### A search by maximum zone-centre phonon frequency without LO shift among crystals of space group Immm that contain nitrogen

Question: which of 13 crystals of space group Immm that contain nitrogen has a maximum zone-centre phonon frequency without LO shift of 567 cm⁻¹, within 5 cm⁻¹? The maximum zone-centre phonon frequency without LO shift is calculated with r2SCAN in VASP 6.6.1, one candidate at a time. Below is the volume per atom for each candidate, taken from earlier calculations.

| candidate | volume per atom (Å³) |
|---|---|
| YAl2N3 | 10.60 |
| YSc2N3 | 12.56 |
| Sc2AlN3 | 10.48 |
| Y2Ga3N5 | 11.75 |
| Sc2GaN3 | 10.85 |
| YGa2N3 | 11.32 |
| Y2ScN3 | 13.63 |
| ScIn2N3 | 12.30 |
| GaIn2N3 | 11.64 |
| Y2Sc3N5 | 12.80 |
| Sc3In2N5 | 11.96 |
| LuSc2N3 | 12.12 |
| ScAl2N3 | 9.40 |

Among crystals of space group Immm that contain nitrogen, earlier results link the two properties. When the volume per atom is larger, the maximum zone-centre phonon frequency without LO shift is mostly lower. The choice follows this. The first candidate is YGa2N3. Its maximum zone-centre phonon frequency without LO shift comes out at 613 cm⁻¹. Too high. Next comes a crystal with a larger volume per atom, ScIn2N3 (12.30 Å³). Result: 534 cm⁻¹. The last two results define a straight line. It meets the target near a volume per atom of 11.89 Å³. Closest left: Sc3In2N5, at 11.96 Å³, giving 618 cm⁻¹. A straight line through the last two results puts the target at a volume per atom of about 12.17 Å³. Of the candidates left, LuSc2N3 comes nearest, at 12.12 Å³. It gives 567 cm⁻¹. This is the crystal that was sought.